The task is to find, among 15 crystals that contain germanium, one whose minimum direct gap is 1.029 eV, within 0.200 eV. I calculate candidates one by one with PBEsol in VASP. Earlier calculations give the mean nearest-neighbour distance for each candidate, listed below.

| candidate | mean nearest-neighbour distance (Å) |
|---|---|
| MgHfCdGeO6 (R3) | 1.97 |
| Ti2GeO6 (C222) | 1.77 |
| Sc2GeSnSb2S8 (C222) | 2.59 |
| Si10GeSn (Cm) | 2.38 |
| Zr2SiGeO8 (I-4) | 1.79 |
| Li4Hf2SiGeO10 (P-4m2) | 1.83 |
| In4GeO8 (C2/m) | 2.01 |
| Li2GePbS4 (I-4) | 2.36 |
| ZrSi2GeO8 (Pm) | 1.84 |
| Ta2GeSnO8 (P-4m2) | 2.05 |
| Ge4SnTe2Se3 (I4mm) | 2.70 |
| Ge3PbTe4 (Cm) | 2.88 |
| LaTaSiGeO8 (I-4m2) | 1.79 |
| MgAl2GeN4 (I-4) | 1.91 |
| V4Co4SiGe3 (P-43m) | 2.34 |

Earlier results for crystals that contain germanium show that those with a larger mean nearest-neighbour distance mostly have a smaller minimum direct gap, and I use that to guide the choice. First comes ZrSi2GeO8. Its minimum direct gap is 1.528 eV. Since the result lies above the target, I pick MgHfCdGeO6, whose mean nearest-neighbour distance is larger at 1.97 Å. It gives 3.006 eV. MgHfCdGeO6 goes the wrong way, contrary to the rule of thumb. The mean nearest-neighbour distance alone does not decide the result. Since the result lies above the target, I pick Si10GeSn, whose mean nearest-neighbour distance is larger at 2.38 Å. It gives 0.232 eV. The linear estimate from the last two results points to a mean nearest-neighbour distance of about 2.26 Å. V4Co4SiGe3 is nearest among those left, with 2.34 Å, and comes out at 0.949 eV. This lies within the tolerance, so the search ends with this crystal after four runs.